The task is to find the pressure at which NaCl (rock salt) has an entropy at 298 K of 33.85 J/(K·mol of atoms), within 0.30 J/(K·mol of atoms). The runs use PET-OMAD-S in UPET 0.3.1. The calculations can be done at 0, 2, 4 and 6 GPa and at no other setting.

Start at 0 GPa. Result: 36.24 J/(K·mol of atoms). The first run used a setting at one end of the range. Its result was too high. Only settings on one side remain. The next run uses 4 GPa and gives 31.83 J/(K·mol of atoms). By a linear estimate the target lies near 2.2 GPa. The nearest setting available is 2 GPa. Result: 33.64 J/(K·mol of atoms). That meets the tolerance, and the search stops after three runs.